Aim of this series: pick out, from 14 crystals that contain gallium, a crystal with a shear modulus of 48.38 GPa within 4.00 GPa, calculating one candidate at a time with PBEsol in the unnamed code.

The formation energy of each candidate was already known from earlier calculations:

\begin{tabular}{lrr}
\hline
candidate & structure & formation energy (eV/atom) \\
\hline
ScGaN2 & R-3m & -1.08 \\
AlGaInP3 & Cm & -0.38 \\
Al2Ga3InSb6 & Cm & -0.11 \\
YSc2GaN4 & I4/mmm & -1.42 \\
CaLiGa & P-6m2 & -0.26 \\
AlGa2As2P & P3m1 & -0.38 \\
Sc2GaN3 & P-6m2 & -1.34 \\
GaP & WC type & 0.07 \\
ScGaAu & P6\_3mc & -0.78 \\
LaGaRu & P4/nmm & -0.51 \\
Al3GaSb3P & R3m & -0.18 \\
Ga5InSb6 & P3m1 & -0.09 \\
AlGaInSb3 & P6\_3mc & -0.07 \\
Ga4Cu2P2Se3S & C2 & -0.46 \\
\hline
\end{tabular}

For crystals that contain gallium, earlier results showed formation energy and shear modulus moving in opposite directions: where the formation energy was higher, the shear modulus was mostly lower. The candidates were chosen accordingly.

A first calculation on Ga5InSb6 gave a shear modulus of 27.70 GPa.

Since the value was too low, the next candidate needed a lower formation energy. AlGaInP3, at −0.38 eV/atom, was run and gave 42.49 GPa.

Linear estimate from the last two results: target at a formation energy of about −0.50 eV/atom. Closest remaining candidate was LaGaRu (−0.51 eV/atom). Result: 22.14 GPa.

Against the rule of thumb, the value for LaGaRu moved further from the target. So the formation energy was not the only factor, and the search continued. To bring the value up toward the target, a lower formation energy was tried: ScGaAu, at −0.78 eV/atom, which gave 47.78 GPa.

That matched the target of 48.38 GPa within the tolerance, and the search among crystals stopped here.